## Finding the biaxial strain in the (001) plane that gives ScNiBi (half-Heusler) a chosen maximum zone-centre phonon frequency without LO shift

This section looks for the biaxial strain in the (001) plane at which ScNiBi (half-Heusler) has a maximum zone-centre phonon frequency without LO shift of 214.5 cm⁻¹. A deviation of 1.0 cm⁻¹ is allowed. The calculations use PBE in VASP. Results can be computed for -2.4, -1.6, -0.8 and 0 %, but not for any other setting.

The first run, at -0.8 %, gives 217.6 cm⁻¹. The first result is too high. It is not yet clear which way to go. To find out, a run at -1.6 % follows. It gives 224.6 cm⁻¹. The last step went the wrong way. So the next run is at 0 %, on the other side. It gives 210.7 cm⁻¹. The settings -0.8 % and 0 % are neighbours. The target of 214.5 cm⁻¹ lies between their results. Neither result is within the tolerance. The closest one is -0.8 %, with 217.6 cm⁻¹. A straight line between the two results reaches the target at about -0.44 %.